The aim here is to find the pressure at which Pd (fcc) has a density of states near the Fermi level of 2.08 states/eV per atom, within 0.01 states/eV per atom. The density of states near the Fermi level was calculated with AM05 in Quantum ESPRESSO. The setting can take only the values 0, 2, 4, 6 and 8 GPa, and no other values were available for the calculations.

A first run at 0 GPa gives 2.14 states/eV per atom. Because the first run was made at an extreme setting and its value came out too high, the search can move in one direction only. With 2 GPa, the result is 2.12 states/eV per atom.

The linear estimate based on the last two runs is about 6.0 GPa. At 6 GPa, the nearest setting available, the result is 2.08 states/eV per atom. With this, the target of 2.08 states/eV per atom is met within the tolerance, and the search is finished after three runs.